To find the biaxial strain in the (0001) plane at which the mean nearest-neighbour distance of Nb2Se3S (P-6m2) comes to 2.5593 Å (within 0.0005 Å), I ran PBE+D3(BJ) calculations in the unnamed code. Runs were only possible at 0, +0.5, +1 and +1.5 %, so the answer is limited to those points.

Starting at 0 %, the result is 2.5519 Å.

The value so far is too low. Since stretching a crystal usually moves its atoms apart, the next setting to try is +0.5 %, which gave 2.5554 Å.

A straight line through the last two runs reaches the target at about +1.06 %. The nearest available setting is +1 %, which gives 2.5590 Å.

That matches 2.5593 Å within tolerance, so the search is done.

For reference, this table lists every run from the steps above, in order.

| strain (%) | mean nearest-neighbour distance (Å) |
|---|---|
| 0 | 2.5519 |
| 0.5 | 2.5554 |
| 1 | 2.5590 |